This section follows a search for the strain along [001] under uniaxial stress that brings the volume per atom of Ge2Sb2Te5 (Cm) to 32.18 Å³, with a tolerance of 0.06 Å³, based on PBE runs in VASP. Runs are available at -3, -1.5, 0, +1.5 and +3 % and at no other settings, which means the setting in question can only be one of these.

At -1.5 %, the first value obtained is 31.86 Å³.
It is known that stretching a crystal usually gives it more volume. With the current value too low, this pointed the search toward 0 %, and the run there gave 32.17 Å³.
This lies within the tolerance, so the search ends here after two runs.